The aim was to find, among 14 crystals that contain tellurium, a crystal whose band gap equals 2.2 eV to within 0.1 eV. Each candidate was calculated in turn using GLLB-SC in GPAW. The crystal structures used in these calculations had previously been relaxed with HSE06. Below, the candidates are listed together with their previously known mean atomic mass.

```
candidate	structure	mean atomic mass (u)
Ga2Te5	I4/m	111.06
Zn2GaCuTe4	I-42m	96.80
InCuTe2	I-42d	108.39
CdTe	zinc blende	120.00
SnPb5Te6	C2/m	160.03
ZnTe	P6_422	96.49
Mg2ZnCdTe4	Cm	92.10
ZnTe	zinc blende	96.49
AlCuTe2	I-42d	86.43
GeTe	R3m	100.11
Zn3TeS2	Cmc2_1	64.64
ZnTe	P6_3mc	96.49
Mg4Te3S	Cm	64.01
AlAgTe2	I-42d	97.51
```

For crystals that contain tellurium, previous calculations indicate that those with a higher mean atomic mass mostly have a smaller band gap, and the next candidate was chosen on this basis.

1. The first candidate, Ga2Te5, gave a band gap of 1.7 eV.
2. Since the value was too low, AlAgTe2 was calculated next, its mean atomic mass of 97.51 u being lower. The result was 2.3 eV.

This crystal thus satisfies the target of 2.2 eV and concludes the search.